The question was at which share of Pt replaced by Ni the volume per atom of Pt (fcc) reaches 14.526 Å³, within 0.200 Å³. I answered it with PBE calculations in VASP. Only 0, 25, 50, 75 and 100 % are available as settings for these runs.

First I tried 0 % and got 15.616 Å³. After the first result came back too high at an end of the range, the search could only go one way. 50 % was next in line and returned 13.399 Å³. Drawing a straight line through the last two results puts the target near 25 %, so I went to the closest setting, 25 %, and got 14.554 Å³. This lands close enough to the target of 14.526 Å³, and the search ended after three runs.

Below is a table of all the runs described above, in the order I made them.

| share replaced (%) | volume per atom (Å³) |
|---|---|
| 0 | 15.616 |
| 50 | 13.399 |
| 25 | 14.554 |